Matching a wanted density within a set of crystals that contain hafnium

Using PBEsol in GPAW, we calculate the density of 12 crystals that contain hafnium one by one until a value of 6.8 g/cm³, within 0.2 g/cm³, turns up.

Here are the candidates with their known mean atomic masses:

| candidate | structure | mean atomic mass (u) |
|---|---|---|
| HfTiS2O2 | Cmmm | 53.7 |
| Hf2TeN2 | P-3m1 | 102.5 |
| HfTiCrN3 | I4mm | 53.4 |
| Hf3GeO8 | P-4m2 | 61.3 |
| ZrHfGe2O8 | I-4m2 | 45.2 |
| Hf3V2 | P3m1 | 127.5 |
| HfFe2MoSb2 | R3m | 104.9 |
| HfTiTa2Si8 | P2 | 67.7 |
| HfNbO4 | I-4m2 | 55.9 |
| HfTiGe2O8 | P-1 | 41.6 |
| Sr2Hf2SiCl5 | Immm | 73.8 |
| HfTaNbSi6 | P2 | 69.0 |

Earlier results for crystals that contain hafnium show that those with a higher mean atomic mass mostly have a higher density. We use this to guide the choice.

We start with Hf2TeN2. Its density comes out as 10.6 g/cm³. The last value is too high. A lower mean atomic mass points to HfTiCrN3, at 53.4 u, which gives 8.9 g/cm³. The value is above the target. A lower mean atomic mass is therefore sought, and HfTiGe2O8 (41.6 u) is calculated next, giving 6.6 g/cm³. This crystal meets the target, and the search ends after three runs.